We determine, with MACE-MPA-0 in MACE, the share of Co replaced by Ru at which LuCo3B2 (P6/mmm) attains a density of 10.408 g/cm³ to within 0.040 g/cm³. The accessible settings are restricted to 0, 16.7, 50, 83.3 and 100 %.

Starting at 0 % gives 9.746 g/cm³. The first run, at an extreme setting, gave a value too low, so only settings on one side remain. 16.7 % is next and gives 9.857 g/cm³. The linear estimate is about 100 %. Its nearest available setting, 100 %, returns 10.530 g/cm³. The last two results, joined by a straight line, meet the target near 85 %. At 83.3 %, the closest available setting, the value is 10.383 g/cm³. The result lies within tolerance, so the search stops after four runs.

The table below lists every run in chronological order.

```
share replaced (%)  density (g/cm³)
0                             9.746
16.7                          9.857
100                          10.530
83.3                         10.383
```